The mean nearest-neighbour distance of GaAlAs2 (R3m) should come to 2.456 Å, within 0.002 Å. I search over the biaxial strain in the (0001) plane, with MACE-MPA-0 in MACE. I have no settings other than -2.4, -1.6, -0.8 and 0 % to work with.

I begin with 0 % and get 2.478 Å.
The value so far is too high. Since stretching a crystal usually moves its atoms apart, I moved to −0.8 %, which gave 2.468 Å.
From a straight line through the last two runs: about −1.76 %. Next run at −1.6 %, the closest I can use. Result: 2.457 Å.
This is close enough to 2.456 Å. The search ends after three runs.